### Screening crystals that contain rubidium for a given bulk modulus

Which of 10 crystals that contain rubidium has a bulk modulus of 16.3 GPa, within 2.0 GPa? We compute the bulk modulus one candidate at a time with PET-OMat-S in UPET. The table lists the volume per atom of each candidate, taken from earlier calculations.

| candidate | volume per atom (Å³) |
|---|---|
| Rb4CrPtF12 (R-3m) | 18.73 |
| RbScCuN2 (P-4m2) | 19.06 |
| RbAgC2N2 (R-3) | 27.81 |
| RbKCd2F6 (Fm-3m) | 18.05 |
| Rb2K2PCl (R-3m) | 43.45 |
| Rb2SrPbBr6 (P2_1/c) | 40.02 |
| Cs2Rb2PCl (R-3m) | 48.70 |
| Rb2PtCl6 (Fm-3m) | 29.75 |
| CsRbCd2Br6 (Fm-3m) | 35.18 |
| RbNdMgHg (F-43m) | 33.43 |

Following earlier results for crystals that contain rubidium, in which a larger volume per atom mostly came with a lower bulk modulus, the choice is made accordingly.

1. The first candidate is RbKCd2F6, with a bulk modulus of 55.0 GPa.
2. Since the value is too high, we pick Rb2K2PCl with its larger volume per atom (43.45 Å³) and obtain 9.4 GPa.
3. A linear estimate from the last two results points to a volume per atom near 39.61 Å³, so we take Rb2SrPbBr6 (40.02 Å³), the nearest remaining, and get 16.0 GPa.

The result is within tolerance, so this is the crystal sought, and the search ends after three runs.